The aim is to find, among 11 crystals that contain yttrium, one with an effective hole mass of 0.323 mₑ, within 0.070 mₑ. Candidates are calculated one by one with LDA in CP2K. The crystal structures were relaxed beforehand with PBEsol. The table lists the minimum direct gap for each candidate, taken from earlier calculations.

| candidate | minimum direct gap (eV) |
|---|---|
| YSc2InN4 (I-4m2) | 0.63 |
| LaYScBiO6 (Pm) | 1.81 |
| KYSn2O6 (I-42m) | 1.42 |
| Y2Sc2InN5 (C2/m) | 1.18 |
| YScAl2N4 (Pmm2) | 0.79 |
| Y2Sc2GaInN6 (C2) | 1.40 |
| RbYSn2O6 (I-42m) | 1.19 |
| KYTi2O6 (Amm2) | 2.67 |
| YAlGa2N4 (Pm) | 2.09 |
| Y2GaInO6 (P-6m2) | 2.59 |
| Y3InN4 (I4/mmm) | 0.75 |

In earlier results for crystals that contain yttrium, those with a larger minimum direct gap mostly have a larger effective hole mass. The choice of candidate follows this trend.

1. First calculated is YAlGa2N4: 2.153 mₑ.
2. Above the target. Next is YSc2InN4, whose minimum direct gap is smaller at 0.63 eV, giving 0.326 mₑ.

This crystal fits the target, and no further candidates are needed.